For PbTiO3 (I4/m), the strain along [001] under uniaxial stress giving a uniaxial stress of -2.7 GPa within 0.3 GPa is located with PBE calculations in the unnamed code. Results can be obtained at -2, -1, +1 and +2 % and at no intermediate or additional settings.

Starting at +1 %, the result is 1.4 GPa. It is known that more stretching needs more tensile stress. With the current value too high, -1 % was therefore chosen next, and -1.4 GPa was obtained. From a straight line through the last two results, the target is expected at about -1.9 %. The run at -2 %, the nearest possible, gives -2.7 GPa. Since the target is reached within the tolerance, the search is complete.

The runs are summarised in the following table, in order of execution.

| strain (%) | uniaxial stress (GPa) |
|---|---|
| 1 | 1.4 |
| -1 | -1.4 |
| -2 | -2.7 |